Which strain along [001] under uniaxial stress yields a volume per atom of 29.004 Å³ (within 0.006 Å³) for NaYBi6 (P4/mmm)? We answer with PBEsol calculations in GPAW 26.7.0. Runs are possible at 0, +0.75, +1.5 and +2.25 %, and at no other setting.

At 0 %, the first calculation yields 28.982 Å³.
We know that stretching a crystal usually gives it more volume. With the current value too low, this points to +0.75 %, which yields 29.004 Å³.
This matches the target 29.004 Å³ within the tolerance, so no further run is needed. The search uses two runs.